The task is to find, among 8 crystals that contain tin, a crystal whose minimum direct gap is 2.034 eV, allowing a deviation of 0.050 eV. We calculate the candidates one after another with PBE+D3(BJ) in ABINIT 10.8.3. The geometry of each crystal was fixed in advance by a relaxation with PBEsol.

For every candidate the mean atomic mass is already known, as listed in the following table.

\begin{tabular}{lrr}
\hline
candidate & structure & mean atomic mass (u) \\
\hline
SiSnC2 & R3m & 43 \\
Cs2SnPbI6 & P4/m & 135 \\
Si3Sn2C5 & R3m & 38 \\
SnSiO4 & P6\_3 & 35 \\
SnC & P6\_3mc & 65 \\
K2SnPbO3 & C2 & 65 \\
Cs2BaSnI6 & P4/m & 128 \\
Li2Sn2O5 & Ccc2 & 37 \\
\hline
\end{tabular}

Within crystals that contain tin, earlier results show that the minimum direct gap is mostly smaller when the mean atomic mass is higher. This observation guides the choice that follows.

For the first run we choose Cs2SnPbI6, and obtain 0.783 eV. This is too low, so we next choose a crystal with a lower mean atomic mass: K2SnPbO3, whose mean atomic mass is 65 u. It gives 1.250 eV. Since the value is too low, the next candidate should have a lower mean atomic mass. We take Li2Sn2O5 (37 u) and find 2.041 eV. Its value matches the target of 2.034 eV within the tolerance, so this crystal is the one we sought.